The search covers 11 crystals that contain bromine, of which one with a mean nearest-neighbour distance of 2.5910 Å, to within 0.0200 Å, is required. Each candidate is calculated individually with PBEsol in GPAW. The following table lists the candidates together with their known mean atomic mass.

```
candidate,structure,mean atomic mass (u)
Cs4LiFeBr8,P4/mmm,88
Li2Br3,R-3c,51
Ag2BrCl,P3m1,83
CsPbIBr2,P4/mmm,125
CsRbZn2Br6,P-6m2,83
KPbIBrCl,Pmmm,98
CsRbPdIBr5,Imm2,95
K2TeBr3Cl3,R3m,61
GaBr3,R-3c,77
ZnCd2Br4F2,I4/mmm,72
Cs2MgCdBr6,P-3m1,88
```

Earlier results for crystals that contain bromine show that those with a higher mean atomic mass mostly have a larger mean nearest-neighbour distance, and this guides the choice of candidates.

The search begins with Cs2MgCdBr6, whose mean nearest-neighbour distance is calculated to be 2.9089 Å.

Since the value exceeds the target, the next candidate should have a lower mean atomic mass. The choice falls on K2TeBr3Cl3 (61 u), which gives 2.8250 Å.

This result is too high, so a crystal with a lower mean atomic mass is taken next: Li2Br3, with a mean atomic mass of 51 u. It gives 2.5940 Å.

This identifies the crystal sought, and the search concludes after three runs.